Calculations with PBE in CP2K are used to find the pressure at which Si3C (R3m) has a density of 2.714 g/cm³, to within 0.020 g/cm³. The choice is limited to 0, 5, 10 and 15 GPa, because runs were possible only at these settings.

The search begins at 15 GPa, and the result there is 3.092 g/cm³.

Up to this point the value was too high. It is known that pressure raises the density, so the search moved to 10 GPa and obtained 2.988 g/cm³.

A linear estimate from the last two runs puts the target at about −3.2 GPa, so the next run is at 0 GPa, the nearest setting available. It gives 2.703 g/cm³.

The result lies close enough to 2.714 g/cm³ to count as a match, and the search stopped here.